Which of 12 crystals of space group P-6m2 that contain nitrogen has a shear modulus of 241 GPa, within 5 GPa? The shear modulus is calculated with r2SCAN in the unnamed code, one candidate at a time.

The table below lists the formation energy for each candidate, as obtained in earlier calculations.

```
candidate  formation energy (eV/atom)
NbW2CN2                         -0.66
NbMo2CN2                        -0.71
HfTi2NbN4                       -1.68
TiTaN2                          -1.57
Zr3MoN4                         -1.41
Ta2MoN3                         -0.99
TiNb2N3                         -1.42
Ta3VN4                          -1.30
VWN2                            -0.83
HfNbV2N4                        -1.30
HfTaNb2N4                       -1.41
Y5GaN6                          -1.52
```

Among crystals of space group P-6m2 that contain nitrogen, earlier results indicate that a higher formation energy mostly goes with a higher shear modulus. The choice of candidates was guided by this.

First run, NbW2CN2: shear modulus 250 GPa.

Above target, hence a candidate with a lower formation energy: NbMo2CN2 (formation energy -0.71 eV/atom) gives 241 GPa.

This crystal is the one sought, and the search ends here.